Identifying a crystal with the target volume per atom among crystals of two elements

To find a volume per atom of 25.5 Å³ within 0.3 Å³ among 11 crystals of two elements, candidates are calculated one at a time with PBE in the unnamed code. Each candidate's mean atomic mass, already known, is listed in the table.

| candidate | mean atomic mass (u) |
|---|---|
| Cd4S3 (P3m1) | 77.97 |
| BI (P6/mmm) | 68.86 |
| Si2As (Pmmn) | 43.70 |
| Si2Sb (Cccm) | 59.31 |
| Sc4Al (R-3m) | 41.36 |
| OsI3 (ReO3 type) | 142.73 |
| AlSn (WC type) | 72.85 |
| Sn4As (Pm-3m) | 109.95 |
| TiH5 (P4/nmm) | 8.82 |
| Si4Cl (P6/mmm) | 29.56 |
| BiSb4 (R-3m) | 139.20 |

Earlier results for crystals of two elements show that those with a higher mean atomic mass mostly have a larger volume per atom, which guides the choice.

The search begins with Si4Cl, with a volume per atom of 22.4 Å³. Since the result is too low, we turn to a higher mean atomic mass and take Si2As (43.70 u). It gives 25.5 Å³. This crystal matches the target of 25.5 Å³ within tolerance and is the one sought, found after two runs.